We want the volume per atom of TiTaC2 (P4/mmm) to come to 10.197 Å³, give or take 0.020 Å³, by changing the pressure. Each run is a calculation with PBEsol in SIESTA 5.4.2. Only the following settings are available for runs: 0, 5, 10 and 15 GPa.

Starting at 0 GPa, we find 10.522 Å³.

The value so far is too high. Since pressure lowers the volume per atom, the next setting should be 10 GPa. The run at 10 GPa gives 10.203 Å³. We have reached the target of 10.197 Å³ within the tolerance, which ends the search.